# Adjusting pressure to reach a chosen minimum direct gap in K2S (antifluorite)

Here the pressure is varied until the calculated minimum direct gap of K2S (antifluorite) lies within 0.05 eV of 3.07 eV. All runs use PBE in GPAW. Runs are possible only at the following settings: 0, 2, 4, 6 and 8 GPa.

The initial run is made at 0 GPa and returns 2.52 eV.

With the starting setting at the edge of what is available and its result below the target, the search can only proceed in one direction. It moves to 2 GPa, where the calculation returns 2.84 eV.

Drawing a straight line through the two most recent results puts the target near 3.4 GPa, so the next run uses the closest available setting, 4 GPa, and obtains 3.09 eV.

This result lies within the tolerance around the target of 3.07 eV, so the search stops here after three runs.